At which share of Ag replaced by Al does the maximum zone-centre vibration frequency of TiAg3 (P6_3/mmc) reach 349 cm⁻¹, within 2 cm⁻¹? Calculations with PET-OMat-S in UPET 0.3.1 answer this. Runs could be performed at 0, 33.3, 83.3 and 100 % and at no other settings.

Starting at 0 %, the value obtained is 181 cm⁻¹. With the first run placed at the extreme end of the range and its result too low, the search could only move in one direction. 83.3 % was therefore tried next, giving 343 cm⁻¹. The direction was right, the distance not. At 100 %, further along, the value is 348 cm⁻¹. The result falls within the tolerance, which concluded the search.